## Finding the share of K replaced by Na at which KHS (Pmc2_1) reaches a given reflectance at 589 nm

At what share of K replaced by Na does the reflectance at 589 nm of KHS (Pmc2_1) reach 6.8 %, to within 0.1 %? We answer this with calculations using PBEsol in VASP. Runs are available only at 0, 25, 75 and 100 %, and no intermediate settings may be used.

Our first run is made at 100 %, and it gives 8.1 %. The value from the first run, made at an extreme setting, is too high. Because no setting lies further out on that side, the search must turn toward the others, and the next run, with 25 %, gives 6.8 %. The result lies within the tolerance, and the search for 6.8 % is complete after two runs.